Volume per atom of TiSi (Pnma) as a function of strain along [010] under uniaxial stress

The workflow varies the strain along [010] under uniaxial stress for TiSi (Pnma). It stops when the calculated volume per atom is within 0.010 Å³ of 14.660 Å³. All runs use r2SCAN in VASP 6.6.1. Runs are possible only at the following settings: -1.6, -0.8, 0, +0.8 and +1.6 %.

The search starts at 0 %. The result is 14.759 Å³.

The current value is too high. It is known that stretching a crystal usually gives it more volume. The search therefore moves to -0.8 %, which gives 14.709 Å³.

Fitting a straight line to the last two runs gives an estimate of -1.58 %. The run is made at -1.6 %, the nearest available setting. The result is 14.662 Å³.

The result is close enough to the target. The search finishes after three runs.